Selecting from crystals that contain tin by mean nearest-neighbour distance

Among 14 crystals that contain tin, which reaches a mean nearest-neighbour distance of 2.469 Å to within 0.040 Å? Calculations with the unnamed plane-wave code at the HSE06 level, one crystal at a time, decide it.

Known values of the mean atomic mass for the candidates:

```
candidate    structure  mean atomic mass (u)
NiSn         CsCl type                 88.70
Ba3Ti2SnO9       P-3m1                 51.36
SnPb6S7           R-3m                113.31
Au5Sn              R32                183.93
CuAgSn            R-3m                 96.71
SnSb              Pmna                120.23
InPd4Sn2Sb      I4/mmm                112.46
NiAuPdSn          P3m1                120.20
Ti3Sn       Cu3Au type                 65.58
Zn2GeSnAs4         I-4                 77.72
MgSn2Bi2          R-3m                135.94
V6GeSn            Pm-3                 62.12
Si3Ge4SnC8        Fmm2                 36.85
LiPd2Sn        Heusler                 84.62
```

Among crystals that contain tin, a higher mean atomic mass has mostly gone with a larger mean nearest-neighbour distance in earlier results. The choice follows this.

First up is SnSb: 3.039 Å.

Since the value is too high, we pick Ba3Ti2SnO9 with its lower mean atomic mass (51.36 u) and obtain 2.153 Å.

A linear estimate from the last two results points to a mean atomic mass near 75.92 u, so we take Zn2GeSnAs4 (77.72 u), the nearest remaining, and get 2.477 Å.

That matches 2.469 Å within tolerance, and this crystal is the one looked for, found after three runs.